The question is at which biaxial strain in the (001) plane the minimum direct gap of Li2O (antifluorite) reaches 7.21 eV, within 0.03 eV. Calculations with PBE0@PBE in GPAW answer it. The crystal structures had been relaxed beforehand with PBE. No settings other than 0, +1.2, +2.4 and +3.6 % were accessible to the calculations.

A first calculation at 0 % gives 7.59 eV. The first run, at the extreme end of the available settings, gives a value above the target, so only the settings on one side remain. The next is +2.4 %, which gives 7.20 eV. This falls within the tolerance, which concludes the search.